## Screening crystals of space group P4/mmm for a target formation energy

We search 13 crystals of space group P4/mmm for one with a formation energy of -0.617 eV/atom within 0.050 eV/atom, calculating formation energy with r2SCAN in GPAW 26.7.0 for one candidate at a time.

From earlier calculations, the candidates have the following mean nearest-neighbour distances:

```
candidate   mean nearest-neighbour distance (Å)
ZnCd2Br4F2                                2.344
In2TeSe                                   3.190
Al2Rh                                     2.543
SrAl2PbO6                                 2.034
Pb2TeSe                                   3.180
TiTaC2                                    2.196
Mn2TeSe                                   2.814
NbIr                                      2.801
GeSnTeSe                                  2.983
MnAlCo2                                   2.446
ZrHfB2                                    2.435
ZnCdTe2                                   2.956
Al2RhIr                                   2.594
```

Previous results for crystals of space group P4/mmm establish a tendency for the formation energy to be higher where the mean nearest-neighbour distance is larger. The search makes use of this.

Starting with ZnCdTe2, the formation energy is -0.276 eV/atom. Since the result is too high, the next candidate has a smaller mean nearest-neighbour distance. NbIr, with 2.801 Å, gives -0.588 eV/atom. The crystal therefore matches the target of -0.617 eV/atom within tolerance, after two runs.